Sought is the pressure at which PbTe (rock salt) has a lattice parameter a of 6.24 Å, within 0.01 Å. Calculations with LDA in CP2K are used. Results can be obtained at 0, 1, 2 and 3 GPa and at no intermediate or additional settings.

Starting at 0 GPa, the result is 6.35 Å. It is known that pressure usually shortens the lattice parameters. With the current value too high, 2 GPa was therefore chosen next, and 6.27 Å was obtained.

A straight line through the last two runs reaches the target at about 2.7 GPa. The nearest available setting is 3 GPa, which gives 6.24 Å. Since the target is reached within the tolerance, the search is complete.